Target Debye temperature among crystals of space group R3m

To identify which of 10 crystals of space group R3m has a Debye temperature of 339 K, within 10 K, candidates are calculated singly with MACE-MPA-0 in MACE 0.3.16. For every candidate, the mean atomic mass is known in advance, as listed here.

| candidate | mean atomic mass (u) |
|---|---|
| Ga5AsP3N | 53 |
| HfTa2NbC4 | 85 |
| LaLuBiP | 138 |
| Ga2In3AsN4 | 61 |
| Al2CoCu | 44 |
| Al5As4P | 47 |
| Ti2NbVN4 | 37 |
| Cr3PO7 | 27 |
| Al4AsP3 | 34 |
| CaZnPt3O8 | 63 |

Among crystals of space group R3m, those with a higher mean atomic mass have mostly had a lower Debye temperature in earlier results, and the search uses this as a guide.

The first candidate is Al5As4P, with a calculated Debye temperature of 386 K.

With the result too high, the search turns to a higher mean atomic mass. Ga2In3AsN4, with 61 u, gives 338 K.

The search ends here, since this crystal meets the target within the tolerance.